This search goes through 12 films with (11-20) faces that contain sulfur to find one with an ionisation energy of 6.10 eV, within 0.05 eV. The ionisation energy is calculated with HSE06@PBE in GPAW 26.7.0, one candidate at a time. One detail to keep in mind is that the crystal structures were relaxed with PBE before these calculations were made.

From earlier calculations we already know the band gap of each candidate. The table lists them.

\begin{tabular}{lrrr}
\hline
candidate & crystal structure & film & band gap (eV) \\
\hline
MgPbSeS(11-20) & R3m & 8.1 Å & 2.610 \\
Ca2Zn2SeS3(11-20) & P3m1 & 8.3 Å & 3.316 \\
ZnS(11-20) & P6\_3mc & 7.7 Å & 3.691 \\
LiGaS2(11-20) & R3m & 3.6 Å & 4.286 \\
MgZnSeS(11-20) & P3m1 & 10.1 Å & 3.384 \\
Zn2SeS(11-20) & R3m & 5.9 Å & 3.152 \\
Cd2HgSeS2(11-20) & P3m1 & 4.3 Å & 2.523 \\
MgZn2SeS2(11-20) & P3m1 & 4.0 Å & 3.793 \\
Cd2SeS(11-20) & P3m1 & 8.6 Å & 2.455 \\
Zn2TeS(11-20) & R3m & 6.2 Å & 2.718 \\
SnPbTeS(11-20) & R3m & 4.4 Å & 1.763 \\
ZnCdSeS(11-20) & P3m1 & 6.2 Å & 2.940 \\
\hline
\end{tabular}

For films with (11-20) faces that contain sulfur, earlier results show a common pattern: when the band gap is larger, the ionisation energy is mostly higher as well. Let's use that to pick candidates.

1. To start, we calculate MgZnSeS(11-20) and obtain 6.68 eV.
2. The value lies above the target. A crystal with a smaller band gap is therefore next: Zn2TeS(11-20), whose band gap is 2.718 eV. It gives 6.13 eV.

At 6.13 eV, Zn2TeS(11-20) meets the target, and the search is complete after two runs.